The minimum direct gap of crystals of three elements and the search for a target value

We searched 14 crystals of three elements for one with a minimum direct gap of 2.64 eV, within 0.20 eV. Each candidate was calculated in turn with DD-RSH-CAM in the unnamed plane-wave code. We took the structures from earlier relaxations with r2SCAN.

The mean atomic mass of each candidate is known and given in the table.

| candidate | mean atomic mass (u) |
|---|---|
| Hf2GeN4 (I-42d) | 69.38 |
| Cd4SeS3 (Pmm2) | 78.10 |
| Al2TeSe4 (I4/m) | 71.06 |
| MgHfO3 (R-3) | 50.16 |
| YIn3O6 (R3) | 52.94 |
| Al2Ga3P5 (Imm2) | 41.80 |
| ZnGeP2 (I-42d) | 49.99 |
| NbGaO4 (C2/m) | 37.77 |
| SrZn2O3 (Immm) | 44.40 |
| KTaO3 (cubic perovskite) | 53.61 |
| HfTi3O8 (Immm) | 37.51 |
| AlAgSe2 (I-42d) | 73.20 |
| NbAlO4 (C2/m) | 30.65 |
| SrCa2O3 (Immm) | 35.96 |

The choice of candidates followed a trend from earlier results for crystals of three elements. In these, the minimum direct gap mostly falls as the mean atomic mass rises.

We began with Hf2GeN4, which gives 3.14 eV. The value is too high. The next candidate, AlAgSe2, has a higher mean atomic mass of 73.20 u and gives 2.82 eV. Its value matches 2.64 eV within the tolerance, so this crystal is the one we looked for.